## In-plane stress of GaInP2 (P-4m2) as a function of biaxial strain in the (001) plane

The biaxial strain in the (001) plane is sought at which the in-plane stress of GaInP2 (P-4m2) comes to -2.75 GPa, to within 0.20 GPa. Runs use rSCAN with VASP. The entries for this crystal cover -2, -1, +1 and +2 % and no other settings.

Starting at -1 %, the run gives -1.24 GPa. The value so far is too high. Since more stretching needs more tensile stress, the next run uses -2 %, which gives -2.64 GPa. The run at -2 % gives -2.64 GPa, which meets the target of -2.75 GPa.